There are 8 crystals that contain tellurium to choose from. The aim is a mean nearest-neighbour distance of 2.49 Å, within 0.01 Å. Candidates are calculated one after the other with r2SCAN+D3(BJ)-ATM+SOC in the unnamed plane-wave code.

The mean atomic mass of all candidates is already available. It is listed below.

```
candidate,structure,mean atomic mass (u)
Zn3Be3Te4Se2,P1,74.3
In4Te2SeS,P3m1,103.2
Ga4Te2SeS,P3m1,80.6
ReTeS,P6_3mc,115.3
Al4Te2SeS,P3m1,59.3
ZnBeTeSe,P1,70.2
CdCu2GeTe4,I-42m,102.8
HgCdTe2,R3m,142.1
```

We use a rule from earlier results for crystals that contain tellurium. In these crystals, the mean nearest-neighbour distance mostly rises with the mean atomic mass. So a higher mean atomic mass points to a larger mean nearest-neighbour distance. First, ZnBeTeSe is calculated. Its mean nearest-neighbour distance is 2.36 Å. This is below the target. A higher mean atomic mass should help. CdCu2GeTe4 has a mean atomic mass of 102.8 u, and its result is 2.60 Å. Drawing a straight line through the two latest results gives a mean atomic mass of about 87.9 u. The nearest candidate left is Ga4Te2SeS, with a mean atomic mass of 80.6 u. Its result is 2.48 Å. The value meets the target of 2.49 Å. The search ends with this crystal.